## Search over pressure for a specified band gap of Cd3HgTe4 (P-43m)

This memo sets out a search for the pressure giving Cd3HgTe4 (P-43m) a band gap of 0.646 eV within 0.020 eV, using SCAN calculations in VASP. The crystal structures were relaxed beforehand with PBEsol. Only the settings 0, 2, 4 and 8 GPa are available for calculation.

The first run, at 8 GPa, gives 0.774 eV. Because the first setting was at the edge of the range and its value was too high, the remaining settings all lie in one direction. 4 GPa follows and returns 0.645 eV.

This meets the target of 0.646 eV within tolerance. The search is complete after two runs. By interpolation between the runs, the value would be exactly 0.646 eV at roughly 4.03 GPa.